This exercise looks for a minimum direct gap of 0.926 eV, within 0.060 eV, among 9 crystals that contain phosphorus. Candidates are run one after the other with PBEsol+D3 in SIESTA.

Earlier calculations give the volume per atom for every candidate. These values are collected in the following table.

```
candidate,structure,volume per atom (Å³)
In3AsP2,Imm2,26.299
AlIn4AsP4,Cm,24.800
GaP,zinc blende,20.198
Ga3AsP2,I-4m2,20.984
Ga3As2P,I-4m2,21.871
Al2SbP,P3m1,24.550
Al2InAsP2,I-4m2,22.818
Al2Ga3P5,R3m,20.267
In2AsP,P-4m2,26.628
```

The search is guided by earlier results for crystals that contain phosphorus: where the volume per atom is larger, the minimum direct gap is mostly smaller.

For Al2InAsP2, the first candidate, the calculation gives 1.706 eV.

The value is too high. In3AsP2, with a larger volume per atom of 26.299 Å³, comes next and gives 0.359 eV.

Drawing a straight line through the last two results gives a volume per atom of about 24.834 Å³ for the target. Next, then, is AlIn4AsP4 (24.800 Å³), with 0.872 eV.

With this result the target of 0.926 eV is met, and the search among the crystals is complete.